We want to find the biaxial strain in the (001) plane at which BaSrRu2O6 (Imm2) has a volume per atom of 13.11 Å³, allowing 0.02 Å³ either way. Each run is a calculation with MACE-MPA-0 in MACE. Runs are available at 0, +0.8, +1.6 and +2.4 % and at no other settings.

We start at 0 % and get 13.01 Å³. The result is too low, and stretching a crystal usually gives it more volume. Following that, we choose +0.8 % for the next run and obtain 13.11 Å³. We are now close enough to the target of 13.11 Å³, and the search is complete after two runs.